Finding the biaxial strain in the (10-10) plane that gives ZnCdTeSe (R3m) a desired mean nearest-neighbour distance

This section seeks the biaxial strain in the (10-10) plane at which ZnCdTeSe (R3m) attains a mean nearest-neighbour distance of 2.524 Å, to within 0.003 Å, using Stillinger-Weber as implemented in LAMMPS 22 Jul 2025. Calculations are available only at -3.6, -2.4, -1.2 and 0 %, so the answer can be given only in terms of these settings.

At −1.2 %, the initial run produces 2.532 Å.

It is established that stretching a crystal usually moves its atoms apart. As the value found up to this point is too high, the search continued at −3.6 %, where the calculation gave 2.504 Å.

A linear estimate from the two latest runs gives about −1.9 % for the target, and the nearest available setting, −2.4 %, produces 2.518 Å.

Since the target of 2.524 Å falls between the results at −2.4 % and −1.2 %, two adjacent settings, and neither is within the tolerance, the search concludes without a match. The nearer of the two is −2.4 %, which gave 2.518 Å, and a linear interpolation suggests that the target would be reached near −1.9 %.